The search covers 14 crystals of space group P6_3/mmc that contain oxygen and looks for a band gap of 4.08 eV, allowing 0.10 eV. Candidates are calculated singly with HSE06, using VASP 6.6.1. The table below lists the volume per atom of each candidate, as known from earlier calculations.

| candidate | volume per atom (Å³) |
|---|---|
| KTaO2 | 12.5 |
| LiTaO2 | 9.4 |
| LiLaO2 | 17.7 |
| LaCuO2 | 18.1 |
| TiO2 | 24.0 |
| NaTaO2 | 10.8 |
| InAgO2 | 14.9 |
| GaAgO2 | 12.1 |
| AlAgO2 | 11.0 |
| CdO | 15.5 |
| ScAgO2 | 13.9 |
| SrO | 20.3 |
| YCuO2 | 15.3 |
| SiO2 | 16.9 |

The choice is guided by earlier results for crystals of space group P6_3/mmc that contain oxygen, where the band gap is mostly larger when the volume per atom is larger. Starting the search, TiO2 is calculated first and gives 5.00 eV. With the last result too high, SrO is chosen next for its smaller volume per atom of 20.3 Å³. Its calculation gives 4.00 eV. This crystal satisfies the target within the tolerance, which ends the search after two runs.